Search among crystals that contain nitrogen for a target band gap

To find which of 11 crystals that contain nitrogen reaches a band gap of 1.7 eV within 0.2 eV, we ran G0W0@PBE calculations in ABINIT 10.8.3, one candidate at a time. The crystal structures had been relaxed with PBE before these calculations. We used the known mean atomic mass of the candidates, listed here.

```
candidate        mean atomic mass (u)
AlBN2 (P3m1)                       16
ScGaInN3 (P3m1)                    45
ScBN2 (P3m1)                       21
Li2HfN2 (P-3m1)                    44
ZnSiN2 (P3m1)                      30
Al2GaN3 (P3m1)                     28
InAlN2 (P4/mmm)                    42
YN (rock salt)                     51
LiNO3 (R3m)                        14
ScAlGaN3 (P3m1)                    31
BC2N (Pmm2)                        12
```

For crystals that contain nitrogen, earlier results indicated that the band gap is mostly smaller where the mean atomic mass is higher. The choice was guided by this. For ScBN2, the first candidate, the result was 2.8 eV. The value was above the target. We moved to a higher mean atomic mass and took ZnSiN2 (30 u), which gave 1.6 eV. With 1.6 eV, ZnSiN2 met the target of 1.7 eV. The search took two runs.